# Screening crystals of space group I4/m for a given Debye temperature

My goal was to find, among 10 crystals of space group I4/m, one whose Debye temperature comes to 341.2 K within 10.0 K. I ran PBEsol calculations in the unnamed code for one candidate at a time. The table below lists the volume per atom of each candidate, which I took from earlier calculations.

| candidate | volume per atom (Å³) |
|---|---|
| Nb5Se4 | 18.376 |
| CrNi4 | 10.414 |
| ZrO2 | 14.193 |
| Tl2TeS4 | 26.580 |
| Y4HfN5 | 13.574 |
| Ba2CaWO6 | 14.546 |
| Mg4VO5 | 9.449 |
| Ru4W | 13.846 |
| Pd4W | 14.530 |
| Sr2CuTeO6 | 12.471 |

I chose with one rule in mind: for crystals of space group I4/m, earlier results show the volume per atom and the Debye temperature mostly move in opposite directions, so a larger volume per atom points to a lower Debye temperature.

First up was ZrO2, at 393.6 K. The result exceeded the target, and a candidate with a larger volume per atom was chosen, Ba2CaWO6 at 14.546 Å³. This gave 347.6 K. So this is the crystal I was looking for, and I stopped after two runs.